The question here concerns Na6CdBr8 (Fm-3m): for what share of Na replaced by Li is its volume per atom equal to 22.569 Å³, within 0.300 Å³? I address it with PBEsol, as implemented in the unnamed code. The available data are limited to the settings 0, 33.3, 50, 83.3 and 100 %.

The run at 50 %, with which I began, gives 24.654 Å³.

Being above the target, this result calls for a second run to establish the direction. At 0 % I obtain 27.564 Å³.

The straight line through the previous two results meets the target near 86 %. I chose 83.3 % as the closest setting and obtained 22.602 Å³.

That is close enough to 22.569 Å³, and the search is complete.

All of the runs discussed so far appear in the table that follows, in the order in which I performed them.

| share replaced (%) | volume per atom (Å³) |
|---|---|
| 50 | 24.654 |
| 0 | 27.564 |
| 83.3 | 22.602 |